Finding the strain along [1-100] under uniaxial stress that gives Mo2SeS3 (P3m1) the volume per atom we want

We want the strain along [1-100] under uniaxial stress at which the volume per atom of Mo2SeS3 (P3m1) reaches 17.933 Å³, within 0.010 Å³, and we find it with PBE+D3(BJ) calculations in GPAW 26.7.0. The settings we can actually compute are -1, -0.5, 0, +0.5 and +1 %, and that is the full list.

We begin with 0 %, which gives 17.821 Å³.

Right now we are too low. Here the physics helps: stretching a crystal usually gives it more volume. That points us to +1 %, which gives 17.935 Å³. We now hit 17.933 Å³ within the tolerance, which finishes the search after two runs.